We wish to determine the biaxial strain in its plane for which ZrHfTeSe3 (single layer) has a mean nearest-neighbour distance of 2.6943 Å, allowing a tolerance of 0.0004 Å. Each trial is a calculation with PET-OMAD-S, carried out in UPET. The admissible settings for a run are -0.5, 0, +0.5 and +1 %. No other values can be treated.

The calculation at 0 %, our starting point, gives 2.6916 Å.

We know from physics that stretching a crystal usually moves its atoms apart. With the present value too low, the appropriate next setting is +1 %, and the calculation there gives 2.6972 Å.

A straight line through the last two runs reaches the target at about +0.48 %. The nearest available setting is +0.5 %, which gives 2.6944 Å.

The result is within the tolerance, so the target of 2.6943 Å is met and no further runs are needed.